## On the biaxial strain in the (010) plane required for a chosen in-plane stress in Si2N2O (Cmc2_1)

We determine the biaxial strain in the (010) plane at which the in-plane stress of Si2N2O (Cmc2_1) reaches 4.39 GPa to within 0.90 GPa, using PET-OMat-S+D3(BJ) calculations in UPET. The settings considered here are limited to -3, -1.5, +1.5 and +3 %.

A first run is performed at +3 % and gives 9.59 GPa. The present value is too high. Because more stretching needs more tensile stress, the appropriate next setting is −1.5 %, and this yields −4.69 GPa. A linear estimate based on the last two runs places the target near +1.4 %. The closest setting available is +1.5 %, which yields 4.71 GPa. The result agrees with 4.39 GPa to within the tolerance, so the search ends here, after three runs in total.